### Search for a target density of states near the Fermi level among crystals of space group P3m1 that contain carbon

Question: which of the 9 crystals of space group P3m1 that contain carbon has a density of states near the Fermi level of 0.407 states/eV per atom, within 0.010 states/eV per atom? I calculate the density of states near the Fermi level with PBE+D3(BJ) in VASP 6.6.1, one candidate at a time. For all candidates the mean atomic mass is known beforehand, as listed here:

| candidate | mean atomic mass (u) |
|---|---|
| Si2GeC | 35 |
| NbBiC2 | 81 |
| VBiC2 | 71 |
| TaPC2 | 59 |
| Ge3SnC4 | 48 |
| Ge3PbC4 | 59 |
| TaBiC2 | 103 |
| Si3GeSnC3 | 39 |
| GePb2C | 125 |

Among crystals of space group P3m1 that contain carbon, a higher mean atomic mass has mostly gone with a higher density of states near the Fermi level in earlier results, so I let the mean atomic mass guide my choice.

I begin with Ge3SnC4 and get 0.221 states/eV per atom.

Below target, so I go to TaBiC2, with a higher mean atomic mass of 103 u, and get 0.359 states/eV per atom.

Drawing a straight line through the last two points, I expect the target near a mean atomic mass of 122 u. I take GePb2C (125 u) and get 0.411 states/eV per atom.

This is the crystal I was looking for, and the search ends after three runs.